We looked for the volume per atom at which the pressure of Nb (fcc) comes to 6 GPa, give or take 2 GPa. All runs were done with RPBE in VASP. The available runs cover 16.827, 17.592, 18.357, 18.922, 19.035 and 19.886 Å³, and nothing in between or beyond.

Starting at 18.922 Å³, we get 1 GPa. So far the result is too low. We know that a smaller volume means a higher pressure, so the search moves to 17.592 Å³. That run gives 15 GPa. A linear estimate from the last two runs points to about 18.45 Å³. We use 18.357 Å³, the closest setting available, and get 6 GPa. That counts as a match for the target, and the search ends here after three runs.